### A target effective electron mass among crystals of four elements

We are looking among 13 crystals of four elements for one with an effective electron mass of 0.51 mₑ, give or take 0.04 mₑ. Each candidate is calculated separately with PBEsol in VASP. Here is the band gap of each candidate, as found in earlier calculations.

\begin{tabular}{lrr}
\hline
candidate & structure & band gap (eV) \\
\hline
GaIn2AsP2 & Cc & 0.59 \\
CaLiAgS2 & I-4m2 & 0.67 \\
Ba4Zr3SnO12 & P4/mmm & 2.82 \\
CsKSnCl6 & P4/nmm & 2.47 \\
ScAl2In3N6 & C2/m & 1.81 \\
Ca2TiSnO6 & Amm2 & 2.64 \\
Mg4TeSeS2 & Imma & 0.74 \\
AlGa2InO6 & R3 & 2.62 \\
AlGaB2As4 & P-42m & 0.61 \\
GaInCdS4 & P222 & 1.49 \\
ScAl2BiO6 & P-3m1 & 1.86 \\
Ca3Ti2SnO9 & Cmmm & 2.48 \\
MgZr2PbO6 & P4/mmm & 1.65 \\
\hline
\end{tabular}

We can use what is known for crystals of four elements. In earlier results, those with a larger band gap mostly had a larger effective electron mass, so that is how we pick. The first calculation, for ScAl2BiO6, gives an effective electron mass of 0.43 mₑ. Too low. We move to a larger band gap and take CsKSnCl6, with 2.47 eV, which gives 0.49 mₑ. That matches the target 0.51 mₑ within the tolerance, so this is the crystal we wanted.